In this exercise we ask at which biaxial strain in the (0001) plane the strain normal to the plane of Ba3C (P6_3/mcm) reaches 0.03 %, within 0.01 %. We answer the question with PBE calculations in VASP. Keep in mind that runs are available only at -1, -0.5, +0.5 and +1 %, so the answer has to be one of these values.

The first calculation, at +1 %, yields -0.04 %. Our current result is too low, and we know that a crystal that is stretched in a plane usually gets thinner across it. This tells us which side of the range to search, and the next run, with +0.5 %, gives -0.02 %. That moved us towards the target without reaching it, so the next run is further on, at -1 %. It gives 0.05 %. A linear estimate from the last two runs puts the target at roughly -0.57 %. The nearest setting available is -0.5 %, which gives 0.03 %. This lies within the tolerance of the target, so the search ends here.